Selection of crystals that contain niobium by formation energy

r2SCAN calculations in VASP are used to find, among 15 crystals that contain niobium, one with a formation energy of 0.593 eV/atom. A result within 0.100 eV/atom counts as a match. Candidates are calculated one by one.

Earlier calculations provide these values of the mean nearest-neighbour distance:

```
candidate    structure  mean nearest-neighbour distance (Å)
Ti2NbWO8          C222                               1.9673
TaNbCN            R-3m                               2.1941
Sr3Ta2NbO9       P-3m1                               2.1727
Nb3Mo4            C2/m                               2.7486
NbIrSi            Pnma                               2.4946
Ta3Nb5N8         P-6m2                               2.2271
TaNb3Ga4O16         C2                               1.9221
Nb2SbC        P6_3/mmc                               2.3995
Ta2Nb4Se15          Cm                               2.5204
TaNb3N4             C2                               2.2163
La3Y3Nb2O14         C2                               2.1148
YNbCS              R3m                               2.3902
NbAg         CsCl type                               2.8504
Zr3Nb5Si8           Pm                               2.5345
Nb3AlAgMo3        Pmm2                               2.5585
```

The choice is guided by earlier results for crystals that contain niobium. In these, a larger mean nearest-neighbour distance mostly comes with a higher formation energy.

Starting with YNbCS gives -1.188 eV/atom. Too low. Nb3Mo4 is chosen next for its larger mean nearest-neighbour distance of 2.7486 Å. The result is -0.125 eV/atom. The value falls short. Moving to a larger mean nearest-neighbour distance, the next candidate is NbAg (2.8504 Å). It gives 0.565 eV/atom. This crystal is the one sought. The search ends.